Finding the biaxial strain in the (0001) plane that gives MgZnSn2O6 (R3) a chosen band gap

The task here is to find the biaxial strain in the (0001) plane that brings the band gap of MgZnSn2O6 (R3) to 1.65 eV, with a tolerance of 0.02 eV. The answer comes from calculations with PBEsol using VASP. Calculations are available only at the following settings: 0, +1.2, +2.4 and +3.6 %.

Our starting point is 0 %, which gives 1.92 eV. Since the first run already sat at one end of the range of settings and its value was too high, the remaining candidates all lie on one side of it. Of these, +2.4 % comes next, and it gives 1.64 eV. This is within the tolerance of the target, so the search ends here. An interpolation between the runs places a value of exactly 1.65 eV at roughly +2.31 %.